Problem: for CoCu (WC type), which thickness of a film with (11-20) faces brings the mean nearest-neighbour distance to 2.4278 Å within 0.0008 Å? Each trial is an MEAM calculation in LAMMPS 22 Jul 2025. The search is restricted to 3.7, 5, 6.2 and 7.5 Å, since no other settings can be run.

A first run at 3.7 Å yields 2.3921 Å.
The first run, at an end of the range, falls short, so the remaining candidates all lie on one side of it. The next, 5 Å, yields 2.4195 Å.
Right direction, but not far enough. Going on to 7.5 Å gives 2.4293 Å.
The results at 5 Å and 7.5 Å bracket the target. The next run is at 6.2 Å, in between, and gives 2.4273 Å.
This matches 2.4278 Å within the tolerance, which ends the search.